We have 16 crystals that contain silicon and want one whose band gap is 3.7 eV, give or take 0.3 eV. The band gap is calculated with GPAW at the GLLB-SC level, one crystal at a time. A separate method, PBEsol, was used to relax the crystal structures before these calculations were run.

The following table gives the mean atomic mass of each candidate. These values are already known.

| candidate | structure | mean atomic mass (u) |
|---|---|---|
| Ti2Pt2SiGe | R3m | 97.77 |
| ZnSiN2 | Pna2_1 | 30.37 |
| HfSi2GeSn2N8 | Cm | 46.91 |
| Si7Ge8Sn | P-4m2 | 56.02 |
| TiSi2O6 | C2 | 22.23 |
| Mg4SiGeSn2N8 | P1 | 34.21 |
| SiPbS4 | I-4 | 60.59 |
| SiO2 | P3_221 | 20.03 |
| WSiO5 | Pm | 41.70 |
| Zr3Si3N8 | C2 | 33.57 |
| SiGe3 | R3m | 61.49 |
| Mg4Hf2SiGeN8 | P1 | 41.69 |
| SiGe | P6_3mc | 50.36 |
| Si7Ge5 | Cm | 46.65 |
| Si3N4 | P6_3/m | 20.04 |
| HfSi2N4 | R3m | 41.53 |

Among crystals that contain silicon, a higher mean atomic mass has mostly gone with a smaller band gap in earlier results, and this helps us decide what to try next. The first candidate is TiSi2O6. Its band gap comes out as 6.9 eV. Too high. Following the rule of thumb, we move to a higher mean atomic mass and try Si7Ge5 (46.65 u), which gives 0.9 eV. Using a linear estimate from the last two results, the target should lie at a mean atomic mass of about 35.25 u. The nearest candidate left is Mg4SiGeSn2N8, at 34.21 u, which gives 3.5 eV. The result is near enough to 3.7 eV, and this crystal is the one we wanted.